## Screening crystals that contain silver for a target maximum zone-centre phonon frequency without LO shift

Which of 10 crystals that contain silver has a maximum zone-centre phonon frequency without LO shift of 104.9 cm⁻¹, to within 10.0 cm⁻¹? To answer this, the maximum zone-centre phonon frequency without LO shift is calculated candidate by candidate with MACE-MPA-0, using MACE. Values of the mean nearest-neighbour distance from earlier calculations are available for all candidates and are listed below.

```
candidate	structure	mean nearest-neighbour distance (Å)
Mn3Cu5Ag2	P4/mmm	2.64
Na2YAgBr6	Fm-3m	3.03
V3Zn8Ag	P4/mmm	2.72
GaInAg2O4	C2/m	2.08
GaAgTeSe	P4mm	2.97
CoAgSn2	P-3m1	2.64
AgGeB4	Pmmm	2.04
TiAlNiAg	P4mm	2.60
CaAg4As2	R-3m	2.77
InNi2AgSb	P3m1	2.62
```

The choice of candidate follows a trend seen in earlier results for crystals that contain silver: where the mean nearest-neighbour distance is larger, the maximum zone-centre phonon frequency without LO shift is mostly lower.

We begin with TiAlNiAg, and the calculation gives 268.7 cm⁻¹. Because the last result is too high, we move to GaAgTeSe, whose mean nearest-neighbour distance of 2.97 Å is larger. The calculation yields 111.8 cm⁻¹. That agrees with the target of 104.9 cm⁻¹ closely enough, so this is the crystal in question, and the search stops.